The task is to identify which of 11 crystals of space group F-43m reaches a band gap of 4.431 eV within 0.200 eV. Calculations with r2SCAN in VASP 6.6.1 treat one candidate at a time.

The mean nearest-neighbour distance of the candidates, as obtained in earlier calculations, is summarised in the following table.

| candidate | mean nearest-neighbour distance (Å) |
|---|---|
| MgZnAl4O8 | 1.917 |
| KBaTiNbO6 | 2.161 |
| Al5AuS8 | 2.341 |
| BeMoO4 | 1.640 |
| MgAl2N2F2 | 1.959 |
| Ni2AuBi | 2.777 |
| Na2InSn | 3.236 |
| V4GaSe8 | 2.423 |
| BeSO4 | 1.477 |
| Mg2ZnTl | 3.020 |
| NaLiSiH6 | 1.722 |

Within crystals of space group F-43m, earlier results link a larger mean nearest-neighbour distance to a smaller value of band gap in most cases. The candidates are chosen accordingly.

The search starts with Al5AuS8, whose band gap comes out as 1.653 eV. Because the result is too low, BeMoO4 is calculated next. Its mean nearest-neighbour distance of 1.640 Å is smaller, and it yields 4.404 eV. This is the crystal that was looked for, and the search ends.